I want the volume per atom of CeRu2Si2 (I4/mmm) to come to 16.68 Å³, within 0.03 Å³, and I search for the biaxial strain in the (100) plane that achieves this with MACE-MPA-0 calculations in MACE. For this exercise, runs are possible at -3, -2, -1 and 0 % only.

I begin with 0 %, which yields 17.23 Å³.

The current result is too high. I use the fact that stretching a crystal usually gives it more volume to choose the side, and run -1 %. The result is 17.06 Å³.

A straight line through the last two runs reaches the target at about -3.2 %. The nearest setting available is -3 %, and it gives 16.69 Å³.

This is within the tolerance of the target, so I stop here after three runs.

All runs from this section appear in the table below, in the same order as I made them.

```
strain (%)  volume per atom (Å³)
0                          17.23
-1                         17.06
-3                         16.69
```